**Identifying a crystal with a prescribed bulk modulus among crystals that contain gallium**

Which of 11 crystals that contain gallium has a bulk modulus of 45 GPa, within a tolerance of 5 GPa? To answer this, the bulk modulus of individual candidates is calculated in turn with PBE in the unnamed code. For each candidate, the formation energy has been determined in previous calculations, as summarised in the table below.

| candidate | formation energy (eV/atom) |
|---|---|
| Sc2AlGaO6 (R3) | -2.911 |
| ScGaAu2S4 (P-3m1) | -0.810 |
| GaInAs2 (P-4m2) | -0.276 |
| AlGaBi2O6 (R3) | -1.747 |
| AlGa2SbAs2 (Pm) | -0.297 |
| Ga6As (R-3m) | 0.008 |
| GaAlSb2 (Cm) | -0.156 |
| Ga7Sb3As2P2 (P1) | -0.259 |
| ScZn2Ga3O8 (R-3m) | -2.017 |
| Ga4Sb2AsP (Pm) | -0.228 |
| AlGaFe2 (P4/mmm) | -0.187 |

As earlier results for crystals that contain gallium show, those with a higher formation energy mostly have a lower bulk modulus, and this relationship informs the order in which candidates are examined. As the first candidate, ScGaAu2S4 is calculated, yielding a bulk modulus of 65 GPa. This value is too high, so a crystal with a higher formation energy is considered next: AlGa2SbAs2, whose formation energy is -0.297 eV/atom. It gives 55 GPa. The result is above the target, which points to a crystal with a higher formation energy. For GaAlSb2, with a formation energy of -0.156 eV/atom, the value obtained is 47 GPa. This crystal is therefore the one that was sought, and the search ends after three runs.